### Strain normal to the plane of In2SbAs (R3m) as a function of biaxial strain in the (10-10) plane

We seek the biaxial strain in the (10-10) plane at which In2SbAs (R3m) has a strain normal to the plane of 0.86 %, to within 0.08 %. The strain normal to the plane is calculated with PBEsol using VASP. Consider only -1, -0.5, +0.5 and +1 %, since runs at any other setting are not possible here.

At +1 %, the calculation yields −0.78 %.
The value so far is too low. Since a crystal that is stretched in a plane usually gets thinner across it, the next setting is −0.5 %. It gives 0.41 %.
The line through the two most recent results meets the target at roughly −1.07 %. Rounded to an available setting, this is −1 %, giving 0.82 %.
The target is met at −1 %, where the calculation gives 0.82 %. This required three runs.